## Selecting crystals of two elements by their Fermi velocity

We looked for a Fermi velocity of 4.71 ×10⁵ m/s, within 0.40 ×10⁵ m/s, among 10 crystals of two elements. One candidate at a time was calculated with PBEsol in SIESTA.

The following table reports, for each candidate, the volume per atom obtained in earlier calculations.

| candidate | volume per atom (Å³) |
|---|---|
| V3Ag (Cu3Au type) | 14.05 |
| LuAu (CsCl type) | 20.69 |
| InSi (rock salt) | 21.80 |
| Li3Zn (Fm-3m) | 15.41 |
| Cu2Au (CdI2 type) | 13.66 |
| InSi (wurtzite) | 26.59 |
| AlSb (P4/mmm) | 22.14 |
| ScTa (P4/mmm) | 19.46 |
| MnZn (CsCl type) | 12.58 |
| AlW (Cmmm) | 15.14 |

Earlier results for crystals of two elements show that those with a larger volume per atom mostly have a higher Fermi velocity. This trend guides the choice of candidates.

The first calculation, for V3Ag, gave 2.40 ×10⁵ m/s. With the result below the target, we turned to Li3Zn, whose volume per atom of 15.41 Å³ is larger. It yielded 7.63 ×10⁵ m/s. From the last two results, a linear estimate puts the target at a volume per atom of roughly 14.65 Å³. Among those left, AlW is nearest with 15.14 Å³. It yielded 7.02 ×10⁵ m/s. After three runs, no candidate met the search criterion. The values obtained, together with the selection rule, place the volume per atom of the sought crystal between 14.05 Å³ and 15.14 Å³. No remaining untested crystal has a volume per atom in that range. The nearest value, 7.02 ×10⁵ m/s, was obtained for AlW.